Crystals of four elements: finding a crystal by its effective electron mass

Which of these 12 crystals of four elements reaches an effective electron mass of 0.276 mₑ? A miss of up to 0.020 mₑ is allowed. We compute the effective electron mass of one candidate after another, using PBE in GPAW 26.7.0. The structures were relaxed beforehand with PBEsol. We start from known values. Earlier calculations give the minimum direct gap listed here for each candidate.

| candidate | structure | minimum direct gap (eV) |
|---|---|---|
| LuYH6O6 | P-6 | 3.95 |
| ZnCd3HgSe5 | Cm | 0.32 |
| Al3Ga2InP6 | Cm | 1.73 |
| KAg2PS4 | I-42m | 1.83 |
| SrTi2SnO6 | Amm2 | 1.92 |
| HfGeSn2O8 | Pm | 2.21 |
| Mg2ZnHgS4 | Cm | 1.59 |
| LaYH6O6 | P-6 | 3.93 |
| SiGeSn2N4 | Pmc2_1 | 1.30 |
| Mg4TeSe2S | P3m1 | 1.68 |
| CsNaPb2Cl6 | P4/mmm | 1.93 |
| Y2GaBN4 | P3m1 | 1.14 |

Among crystals of four elements, a larger minimum direct gap mostly goes with a larger effective electron mass. We use this to choose the next candidate.

1. Our first choice is LuYH6O6. The calculation gives 0.525 mₑ.
2. Too high. The next candidate should have a smaller minimum direct gap. We take HfGeSn2O8 (2.21 eV), which gives 0.333 mₑ.
3. A straight line through the last two results puts the target at a minimum direct gap of about 1.69 eV. Of the candidates left, Mg4TeSe2S comes nearest, at 1.68 eV, and it gave 0.219 mₑ.
4. The last two results, joined by a straight line, point to a minimum direct gap of roughly 1.95 eV. Next: CsNaPb2Cl6 (1.93 eV), result 0.276 mₑ.

That is the crystal we wanted. It took four runs.